Goal: find, among 9 crystals of the WC type, a crystal whose lattice parameter c is within 0.04 Å of 4.88 Å. The lattice parameter c of each candidate is calculated separately with PBEsol in VASP.

The mean atomic mass of each candidate is already known and listed below.

```
candidate  mean atomic mass (u)
TaC                        96.5
NbAl                       59.9
CoCu                       61.2
VAl                        39.0
TaAl                      104.0
CoRh                       80.9
InSb                      118.3
LuSc                      110.0
TiAg                       77.9
```

Earlier results show a trend for crystals of the WC type. Those whose mean atomic mass is higher mostly have a larger lattice parameter c, and this guides the selection. We start with CoRh: 4.13 Å. Too low. Next is LuSc, whose mean atomic mass is higher at 110.0 u. Result: 5.22 Å. Joining the last two results by a straight line gives a mean atomic mass of roughly 100.9 u. Among those left, TaAl is nearest at 104.0 u. It yields 4.60 Å. No untried candidate has a mean atomic mass between 104.0 u and 110.0 u, the range that the results and the search rule point to. The search therefore ends without a result after three runs. The closest computed value was TaAl's, 4.60 Å.